### Candidate search for a specified ionisation energy among sheets that contain bismuth

Calculations with LDA in SIESTA 5.4.2 were run on one candidate at a time to find which of 10 sheets that contain bismuth had an ionisation energy of 5.14 eV, within 0.06 eV.

For each candidate, band gap was available from earlier calculations and is shown here.

```
candidate          form  band gap (eV)
ScBiS3     single layer           1.94
Bi4Te3Se3      2 layers           0.48
BiSbI6     single layer           2.26
BiSbTe2Se      2 layers           0.43
Bi2Te3         3 layers           0.44
Bi2Se3     single layer           0.87
LiBiCl4    single layer           2.72
Ge2Bi2Se5  single layer           0.69
BaBi2Te4   single layer           1.16
Bi2Te2Se       2 layers           0.46
```

Candidates were picked using a trend seen in earlier results for sheets that contain bismuth, where those with a larger band gap mostly showed a higher ionisation energy.

The first candidate was BiSbI6, with an ionisation energy of 6.33 eV. To bring the value down toward the target, Bi2Se3 was taken next for its smaller band gap of 0.87 eV. The result was 6.24 eV. Since the last result exceeded the target, Bi2Te3 was tried next, as its band gap of 0.44 eV was smaller. It gave 5.12 eV. The tolerance was met with this crystal, and the search ended.